### Search for the share of Se replaced by S at which LiIn2BiSe2 (I-4m2) reaches a given density

Task: find the share of Se replaced by S at which the density of LiIn2BiSe2 (I-4m2) reaches 5.412 g/cm³, within 0.020 g/cm³. Each run calculates the density with PBEsol in VASP. Each run must use one of the following settings: 0, 25, 50, 75 and 100 %.

At 0 %, the first calculation gives 5.682 g/cm³. Result of the first run, at the edge of the range: too high. The search therefore moves to the only side left and runs 25 %, obtaining 5.593 g/cm³. From a straight line through the last two results, the target lies near 76 %. At 75 %, the closest available setting, the result is 5.400 g/cm³. With this result inside the tolerance, the search for 5.412 g/cm³ is complete.